**Finding the share of P replaced by N that gives InP (zinc blende) the wanted volume per atom**

Goal: find the share of P replaced by N at which InP (zinc blende) has a volume per atom of 17.47 Å³, give or take 0.50 Å³. Method: PBEsol in VASP 6.6.1. For this check, the available settings are 0, 25, 50, 75 and 100 %, so the answer has to come from one of those.

Run 1 at 50 % comes out at 20.02 Å³. Above target. To see which way to go, the next run is at 25 %, with 22.58 Å³. A linear estimate gives about 75 %. The closest available setting is 75 %, with 17.69 Å³. That is within the tolerance, so the search stops here.